Among 9 crystals that contain sulfur, we search for one with an effective hole mass of 0.318 mₑ within 0.030 mₑ, calculating each candidate separately with PBEsol in SIESTA. Earlier calculations provide the band gap of each candidate, as listed below.

| candidate | structure | band gap (eV) |
|---|---|---|
| Mg5HgTe2Se3S | Cm | 1.500 |
| Al2S3 | Cc | 2.783 |
| In4SeC2S | I-4 | 0.526 |
| ScAgS2 | P3m1 | 1.326 |
| Mg4Ta2S9 | P-3c1 | 0.965 |
| Cd4HgS5 | R3m | 0.725 |
| CaWS4 | I4_1/a | 0.734 |
| Mg3CdTeS3 | P3m1 | 0.968 |
| Mg3Cd2Se2S3 | R3m | 1.819 |

The choice was guided by earlier results for crystals that contain sulfur, among which those with a larger band gap mostly also have a larger effective hole mass.

Starting with CaWS4, the calculated effective hole mass is 1.110 mₑ.

This is too high, so a crystal with a smaller band gap is next: In4SeC2S, whose band gap is 0.526 eV. It gives 0.135 mₑ.

A straight line through the last two results suggests a band gap near 0.565 eV. Of those remaining, Cd4HgS5 (0.725 eV) is closest, and it gives 0.272 mₑ.

The search ends here without a match. After three runs, the results and the search rule place the band gap of the wanted crystal between 0.725 eV and 0.734 eV, but no remaining candidate falls in that interval. Cd4HgS5 came closest at 0.272 mₑ.